Finding the pressure that gives Cu (fcc) the wanted change in volume per atom

The aim is to locate the pressure for which Cu (fcc) has a change in volume per atom of −3.879 %, accurate to 0.500 %, and VASP 6.6.1 calculations at the PBE level serve this purpose. In practice this question can only be addressed at 4, 8, 12 and 16 GPa, since these are the only settings at which runs are possible.

Starting at 16 GPa, one obtains −8.765 %.

A value that is too low at the very end of the range leaves only the settings on one side to be tried, and the search accordingly moved to 8 GPa, where the result was −4.958 %.

A linear estimate based on the two latest runs gives roughly 5.7 GPa, and the calculation at the closest available setting, 4 GPa, returns −2.661 %.

No available setting satisfies the target of −3.879 %. The results for the adjacent settings 4 GPa and 8 GPa lie on either side of it without coming within the tolerance, and the nearer of them, 8 GPa, gives −4.958 %. Interpolating linearly between the two suggests that the target would be reached at about 6.1 GPa.